Finding the pressure that gives MgZnO2 (R3m) a target lattice parameter c

The lattice parameter c of MgZnO2 (R3m) depends on the pressure, and rigid-ion Morse runs in LAMMPS are used to find where it reaches 15.4394 Å, within 0.0200 Å. The workflow accepts 0, 3, 6 and 12 GPa as settings and no others.

The search starts at 0 GPa, where the result is 15.8134 Å. It is known that pressure usually shortens the lattice parameters. As the value so far is too high, 6 GPa is the appropriate next setting. It yields 15.6039 Å. The linear estimate from the last two runs is about 10.7 GPa. The run at 12 GPa, the closest available setting, gives 15.4313 Å. This is within the tolerance of the target, and the search ends after three runs.